Target density of Ga4InAs5 (Imm2): determination of the biaxial strain in the (001) plane

Calculations with PBE in GPAW 26.7.0 determine the biaxial strain in the (001) plane at which the density of Ga4InAs5 (Imm2) comes to 5.067 g/cm³, within 0.010 g/cm³. Calculations are available only at -1, 0, +1 and +2 %.

Starting at 0 % gives 5.100 g/cm³. With the value too high and given that stretching a crystal usually lowers its density, the next run uses +1 %. It gives 5.047 g/cm³. The search ends without a match. Settings 0 % and +1 % are neighbours whose results bracket 5.067 g/cm³, yet both fall outside the tolerance. Closest is +1 %, at 5.047 g/cm³, and a straight line between the two results meets the target near +0.6 %.